Among 10 crystals of space group Fm-3m, we look for one whose degree of spin polarisation near the Fermi level comes to 60.1 % within 2.0 %, calculating the degree of spin polarisation near the Fermi level with WC in FLEUR MaX-R8.1 for one candidate after another. The crystal structures used here had been relaxed beforehand with PBE.

Each candidate's mean atomic mass is known beforehand, as the following table shows.

| candidate | mean atomic mass (u) |
|---|---|
| Sr2MgReO6 | 48.2 |
| Mg7Mn | 28.1 |
| Sr2ZnReO6 | 52.3 |
| Ba2CaOsO6 | 60.1 |
| Ba2TaRuO6 | 65.3 |
| AlFe3 | 48.6 |
| Ni7Pd | 64.7 |
| Mg7V | 27.6 |
| Ni7Pt | 75.7 |
| Ba2ZnOsO6 | 62.6 |

Previous calculations on crystals of space group Fm-3m indicate that the degree of spin polarisation near the Fermi level is mostly higher where the mean atomic mass is higher. This relation, limited to crystals of space group Fm-3m, is used to choose the next candidate.

The first candidate is Mg7V, whose degree of spin polarisation near the Fermi level comes out as 10.2 %.

To raise the result, a crystal with a higher mean atomic mass is chosen, namely Ba2CaOsO6 at 60.1 u, and it yields 72.0 %.

On a linear estimate from the last two results, the target corresponds to a mean atomic mass of roughly 53.8 u. The closest remaining candidate is Sr2ZnReO6, at 52.3 u, which yields 83.5 %.

The result for Sr2ZnReO6 has moved away from the target, against the rule of thumb, so the mean atomic mass cannot be all that counts. The search nevertheless goes on. As the last result is too high, we move to Mg7Mn, whose mean atomic mass is lower at 28.1 u, and obtain 38.4 %.

As the last result is too low, we move to Sr2MgReO6, whose mean atomic mass is higher at 48.2 u, and obtain 61.4 %.

That agrees with 60.1 % within the tolerance, so this crystal is the one we were looking for.